### ZnCu2SiTe4 (I-42m): finding the strain along [110] under uniaxial stress that gives a chosen density

The task is to find the strain along [110] under uniaxial stress that gives ZnCu2SiTe4 (I-42m) a density of 5.86 g/cm³, to within 0.01 g/cm³. The density is calculated with PBEsol in VASP. Only the settings -3, -1.5, 0, +1.5 and +3 % can be computed.

The search starts at 0 %, where the value is 5.83 g/cm³. The value so far is too low. It is known that stretching a crystal usually lowers its density. The next setting is therefore -3 %, on the side this points to. It gives 5.90 g/cm³.

The last two runs define a straight line. It meets the target at roughly -1.3 %, so the next run is at -1.5 %. The value is 5.86 g/cm³. The tolerance is satisfied. The search therefore ends.

For reference, the next table records every run in this section. The rows follow the order in which the runs were made.

```
strain (%),density (g/cm³)
0,5.83
-3,5.90
-1.5,5.86
```